## Biaxial strain in the (001) plane as a means of setting the effective hole mass of Li2CdSnS4 (Pmn2_1)

The aim here is to find the biaxial strain in the (001) plane for which Li2CdSnS4 (Pmn2_1) has an effective hole mass of 0.59 mₑ, within 0.01 mₑ, using PBEsol calculations in VASP. Runs are limited to 0, +1.2, +2.4 and +3.6 %, and no intermediate settings are available.

The initial calculation at +2.4 % yields 0.57 mₑ. Because this is below the target and one run cannot show the trend, a second run at +1.2 % is needed. It yields 0.59 mₑ. The target value is thus reached within the tolerance, and the search ends at this point.